# Searching among crystals of space group F-43m for a given formation energy

One of 8 crystals of space group F-43m is wanted whose formation energy is −0.334 eV/atom within 0.070 eV/atom. The formation energy comes from PBEsol runs in CP2K 2026.2, one crystal per run.

The volume per atom of each candidate is known from earlier calculations:

```
candidate   volume per atom (Å³)
Li2AlPd                    13.90
SrCaZrTiO6                 12.86
KSrNbBiO6                  14.84
MgZnIn4O8                  13.06
HfTaAl4                    16.31
Li2HgSn                    19.84
Li2GaPd                    13.66
Li2InPd                    15.87
```

Among crystals of space group F-43m, a larger volume per atom has mostly gone with a higher formation energy in earlier results, and the search uses this. First run: MgZnIn4O8, giving −1.710 eV/atom. Below the target. Next is HfTaAl4, whose volume per atom is larger at 16.31 Å³, with a result of −0.294 eV/atom. This crystal matches the target value −0.334 eV/atom, so the search stops after two runs.